The question addressed is which share of O replaced by S gives Li2CO3 (C2/c) a mean nearest-neighbour distance of 1.80 Å to within 0.02 Å. The answer comes from a series of PBEsol calculations in VASP. Runs are possible only at the following settings: 0, 16.7, 66.7, 83.3 and 100 %.

At 66.7 %, the starting point, the result is 1.67 Å. The value lies below the target. Since one run alone does not reveal the direction, a second run is made at 16.7 %, which gives 1.54 Å.

Since the last change moved the value away from the target, the setting is taken to the other side, to 83.3 %. The result there is 1.79 Å. This meets the target of 1.80 Å: at 83.3 % the value is 1.79 Å, after three runs in total.